We now seek, among 9 tungsten-doped crystals that contain oxygen, a crystal with a substitution energy of 4.593 eV, allowing 0.200 eV. The substitution energy is obtained with r2SCAN in the unnamed plane-wave code for one candidate after another.

For each candidate, the distance to the site's neighbours is already known from previous calculations, and the table below gathers them.

```
candidate	crystal structure	defect	mean distance to neighbours (Å)
MgMn2O8	–	W-doped, sheet, cell of 33 atoms	1.7760
LaVO4	P2_1/c	W-doped, cell of 24 atoms	1.8051
Ti4O5	I4/m	W-doped, cell of 36 atoms	2.1243
BaMoO4	I4_1/a	W-doped, cell of 24 atoms	1.7831
Mg3Nb6O11	P-3m1	W-doped, cell of 40 atoms	2.0996
ScV2AgO7	C2	W-doped, cell of 33 atoms	1.8011
BaTiO3	P4mm	W-doped, cell of 40 atoms	1.9501
MgMoO4	C2/m	W-doped, cell of 24 atoms	1.7775
Ba2Nb5O9	P4/mmm	W-doped, cell of 32 atoms	2.0762
```

For tungsten-doped crystals that contain oxygen, previous results indicate that the distance to the site's neighbours and the substitution energy tend to rise together, those with a larger distance to the site's neighbours mostly having a higher substitution energy. We use this to pick candidates.

First we calculate W-doped BaMoO4, which gives -0.683 eV. This is too low, so the next candidate should have a larger distance to the site's neighbours: W-doped Ti4O5, with a distance to the site's neighbours of 2.1243 Å. It gives 4.659 eV. With this, the crystal that matches the target of 4.593 eV has been found.